At which pressure does the lattice parameter a of ScAl2InN4 (P3m1) reach 3.3125 Å, within 0.0020 Å? PBE calculations in SIESTA answer this. Calculations are available only at the following settings: 0, 1.5, 3 and 4.5 GPa.

Starting at 0 GPa, the value comes out as 3.3405 Å.

The result is too high, and because pressure usually shortens the lattice parameters, the next setting is 1.5 GPa. It yields 3.3294 Å.

The change was in the right direction but too small. Going on to 4.5 GPa gives 3.3087 Å.

The target lies between the results at 1.5 GPa and 4.5 GPa, so the next run is at 3 GPa. It gives 3.3188 Å.

Neither 3 GPa nor 4.5 GPa gives a result within the tolerance, although the target of 3.3125 Å lies between their results and no setting exists between them. The closer of the two is 4.5 GPa, with 3.3087 Å. Linear interpolation puts the target near 3.9 GPa.